# Solution: choosing the biaxial strain in the (010) plane that gives CO2 (Ima2) its wanted volume per atom

Using MACE-MPA-0 in MACE, runs at several settings of biaxial strain in the (010) plane are made until the volume per atom of CO2 (Ima2) lies within 0.010 Å³ of 9.671 Å³. Runs can be done only at -2, -1, 0, +1 and +2 %.

Starting at +2 %, the result is 9.728 Å³. Next step: 0 %, chosen because the value is too high and stretching a crystal usually gives it more volume. This run gives 9.594 Å³. From the last two runs, a linear estimate gives about +1.1 %. Of the settings available, +1 % is nearest: 9.666 Å³. Since this lies within the tolerance of the target value, no further runs are needed.